### Adjusting the biaxial strain in the (001) plane to obtain a given minimum direct gap in Ti2SiGeO8 (Imm2)

I looked for the biaxial strain in the (001) plane at which the minimum direct gap of Ti2SiGeO8 (Imm2) reaches 2.953 eV, within 0.005 eV, by calculating it with mBJ in VASP 6.6.1. Before these calculations, I relaxed all structures with r2SCAN. Only -3, -2, -1 and 0 % can be used as settings.

A first run at 0 % results in 2.909 eV.

The value from the first run, taken at an end of the range, was too low. The settings left to try all lie on the same side of it. Of these, -1 % is next, with a result of 2.922 eV.

Drawing a straight line through the two most recent results puts the target at roughly -3.4 %. The nearest setting I can use is -3 %. It gives 2.999 eV.

A straight line through the last two runs reaches the target at about -1.8 %. The nearest available setting is -2 %, which gives 2.952 eV.

This falls within the tolerance, which ends the search after four runs.